We want to find the strain along [100] under uniaxial stress at which the volume per atom of Al2NiRu (Cmmm) comes to 12.610 Å³, to within 0.009 Å³, and use PET-MAD-S 1.6 calculations in UPET 0.3.1 for this purpose. The calculations can only be run at the following settings: 0, +1, +2 and +3 %.

The search begins at 0 %, where the value is 12.556 Å³.

Our current result is too low. We know from physics that stretching a crystal usually gives it more volume. This points to +1 % as the next setting, and the calculation gives 12.614 Å³. Since this lies within the tolerance, no further runs are needed. In total the search took two runs.